Which of 11 crystals that contain hafnium has a formation energy of -0.772 eV/atom, within 0.100 eV/atom? The search answers this by calculating one candidate at a time with PBEsol in GPAW.

Earlier calculations give the volume per atom for every candidate. They are listed below.

```
candidate,structure,volume per atom (Å³)
HfSi3O8,C2/m,9.0
HfTi2NbN4,P-6m2,10.2
ZrHfTiSiO8,P2,11.9
Hf2Al3,Fdd2,17.8
Hf2Te2H3F,Fmmm,21.5
Ba2Hf2P3Br3,P-6m2,26.4
NaCaHfNbO6,F-43m,12.9
HfCd2SnO6,Cm,13.5
ZrHf3Si4Se2S2,I4mm,17.1
HfSiGe2O8,Immm,9.9
ZrHfO4,I-4m2,14.0
```

The choice of candidates is guided by earlier results. For crystals that contain hafnium, those with a larger volume per atom mostly have a higher formation energy.

Candidate 1 is HfSi3O8, with a formation energy of -2.794 eV/atom. The result is too low. So the search turns to a larger volume per atom. The choice is Hf2Al3, at 17.8 Å³. Its result is -0.432 eV/atom. By a straight line through the last two points, the target lies near a volume per atom of 16.5 Å³. Of the candidates left, ZrHf3Si4Se2S2 is closest, with 17.1 Å³. It yields -1.182 eV/atom. This search found no crystal that meets the target of -0.772 eV/atom. After three runs, the expected volume per atom lies between 17.1 Å³ and 17.8 Å³. None of the candidates not yet tried has a value there. The closest result came from Hf2Al3, at -0.432 eV/atom.